PBEsol calculations in Quantum ESPRESSO 7.5 are used to find the biaxial strain in the (001) plane that gives GeO2 (rutile) a phonon-limited electron mobility at 300 K of 381 cm²/(V s). A result within 3 cm²/(V s) counts as a match. The mobility also draws on other calculations: HSE06 bands from VASP, and GGA electron–phonon couplings from Quantum ESPRESSO. The choice of setting is limited to -1.5, -0.75, 0, +0.75 and +1.5 %.

The first run, at -1.5 %, gives 417 cm²/(V s). The first run sat at the edge of the available settings. It came out too high. Settings on only one side are left to try. The run with 0 % gives 397 cm²/(V s).

The last two points, joined by a straight line, meet the target at about +1.20 %. The closest setting on offer is +1.5 %. There the value is 351 cm²/(V s). The next setting comes from a straight line through the last two runs, which gives about +0.52 %. The nearest available choice is +0.75 %. The run there gives 379 cm²/(V s). That is within the allowed distance from 381 cm²/(V s). The search is complete.